Which of the crystals of space group Pm that contain antimony has the wanted formation energy

Which of 11 crystals of space group Pm that contain antimony gives a formation energy of −0.2357 eV/atom? We accept results within 0.0200 eV/atom. Calculations use r2SCAN in VASP 6.6.1, one candidate at a time. The volume per atom of every candidate is already known from earlier calculations. Here they are.

```
candidate      volume per atom (Å³)
ScGeSnSb3Te8                 32.114
In4SbAsP2                    28.707
Ga2SbP                       24.200
GeSnBiSb3Te8                 32.506
Al3GaSb4                     29.381
Al4SbAs2P                    23.763
Al2GaIn5Sb2N6                17.157
Zr4GeSb7                     23.532
AlIn5Sb4AsN                  29.179
Sn2BiSb3Te8                  32.963
AlGaInSb3                    31.098
```

Among crystals of space group Pm that contain antimony, a larger volume per atom mostly goes with a higher formation energy. This comes from earlier results. It helps us pick the next candidate.

The first candidate is In4SbAsP2. Its formation energy comes out as −0.2996 eV/atom. Since the value is too low, we look for a larger volume per atom. AlGaInSb3 has 31.098 Å³. It gives −0.2296 eV/atom. The result is close enough to the target. So this crystal is the one we wanted.